Which of 8 crystals that contain selenium has a density of states at the Fermi level of 0.341 states/eV per atom, within 0.010 states/eV per atom? Candidates are calculated one after another with PBE in CP2K 2026.2.

The mean atomic mass, already known for each candidate, is listed below.

<table>
<tr><th>candidate</th><th>structure</th><th>mean atomic mass (u)</th></tr>
<tr><td>NbAsSe4</td><td>Cmmm</td><td>81</td></tr>
<tr><td>HfFeSe</td><td>half-Heusler</td><td>104</td></tr>
<tr><td>NbSbSe4</td><td>Cmmm</td><td>88</td></tr>
<tr><td>NbPSe4</td><td>Cmmm</td><td>73</td></tr>
<tr><td>Ni4Te3Se</td><td>P-6m2</td><td>87</td></tr>
<tr><td>MoSe3</td><td>ReO3 type</td><td>83</td></tr>
<tr><td>NbBiSe4</td><td>Cmmm</td><td>103</td></tr>
<tr><td>TiNbSe4</td><td>Cmmm</td><td>76</td></tr>
</table>

The choice is guided by a trend seen in earlier results for crystals that contain selenium: as the mean atomic mass rises, the density of states at the Fermi level mostly falls.

The search starts with TiNbSe4, for which 0.557 states/eV per atom is obtained.

This is too high, so a crystal with a higher mean atomic mass is taken next: Ni4Te3Se, with 87 u. It gives 0.531 states/eV per atom.

Since the value is too high, HfFeSe is calculated next for its higher mean atomic mass of 104 u. The result is 0.149 states/eV per atom.

Since the value is too low, NbSbSe4 is calculated next for its lower mean atomic mass of 88 u. The result is 0.346 states/eV per atom.

The search among the crystals ends here, since this one fulfils the condition.